Identifying a crystal among crystals that contain selenium with a required longitudinal speed of sound

Which of 10 crystals that contain selenium has a longitudinal speed of sound of 5.8 km/s, within 0.1 km/s? The longitudinal speed of sound is calculated for one candidate at a time with PBE+D4 in CP2K. Each candidate is listed below together with its known mean atomic mass.

```
candidate,mean atomic mass (u)
Zn2SeS (P-4m2),60.45
Li2Se (antifluorite),30.95
Cd4SeS3 (P-43m),78.10
La2Se2S (P-6m2),93.56
CdSe (zinc blende),95.69
Zn3HgSe2S2 (P3m1),77.35
Cd2SeS (P-4m2),83.96
Cd4Se3S (P-43m),89.83
Li4SeS (R-3m),23.13
CuSe (zinc blende),71.26
```

The selection is guided by a trend seen in earlier results for crystals that contain selenium: those with a higher mean atomic mass tend to have a lower longitudinal speed of sound.

The first candidate is La2Se2S, with a longitudinal speed of sound of 3.8 km/s. The last value being too low, Li4SeS follows, with a lower mean atomic mass of 23.13 u. It returns 5.8 km/s. This candidate satisfies the target within the tolerance, which completes the search after two runs.